**Finding the biaxial strain in the (10-10) plane that sets the mean nearest-neighbour distance of Co5Ir5Ru2 (P3m1)**

Goal: find the biaxial strain in the (10-10) plane that gives Co5Ir5Ru2 (P3m1) a mean nearest-neighbour distance of 2.5723 Å, to within 0.0020 Å. Each run is a PET-OMat-S calculation in UPET 0.3.1. We can only run the calculations at 0, +1, +2 and +3 %.

At 0 %, the first run gives 2.5576 Å. The current value is too low, and stretching a crystal usually moves its atoms apart. We therefore try +2 % and get 2.5874 Å. A linear estimate from the last two runs points to about +1.0 %. We run the nearest setting, +1 %, and get 2.5724 Å. This is within the tolerance, so the search ends.